### How the strain along [110] under uniaxial stress sets the volume per atom of ScInN2 (P4/mmm)

In this example, the question is at which strain along [110] under uniaxial stress the volume per atom of ScInN2 (P4/mmm) reaches 11.791 Å³, within 0.010 Å³. To answer it, we run calculations with LDA in SIESTA. Keep in mind that runs can only be done at the following settings: 0, +1.2, +2.4 and +3.6 %.

Starting at +3.6 %, the result is 11.936 Å³. So far the value is too high. Since stretching a crystal usually gives it more volume, the next setting should lie on the side this points to, so we try +1.2 %. It gives 11.792 Å³. Here the result matches the target of 11.791 Å³ within the tolerance, and the search ends.